To answer at which biaxial strain in the (0001) plane the volume per atom of Bi3SbTe6 (R3m) reaches 34.22 Å³ within 0.02 Å³, runs with r2SCAN+D3(BJ) in VASP are carried out. Within this work, runs are possible at -1.5, -1, -0.5 and 0 % and at no other settings.

First, 0 % is tried, giving 34.37 Å³.

It is known that stretching a crystal usually gives it more volume. With the present value too high, the next run therefore uses -0.5 %, which yields 34.22 Å³.

This is within the tolerance, so the search ends here.